The aim is to find the strain along [0001] under uniaxial stress at which the mean nearest-neighbour distance of AlAgS2 (P3m1) equals 2.4256 Å to within 0.0005 Å. I use PBE calculations carried out with VASP 6.6.1. The settings available to me were -0.75, 0, +0.75 and +1.5 %, and I have no results in between.

My first run, at +0.75 %, gives 2.4285 Å. At this point my result was too high. It is known that stretching a crystal usually moves its atoms apart, so the next setting I chose was 0 %, and it yielded 2.4253 Å.

The result agrees with 2.4256 Å within the tolerance, which concluded the search. In total I made two runs. Between the runs, interpolation gives about +0.070 % as the setting for exactly 2.4256 Å.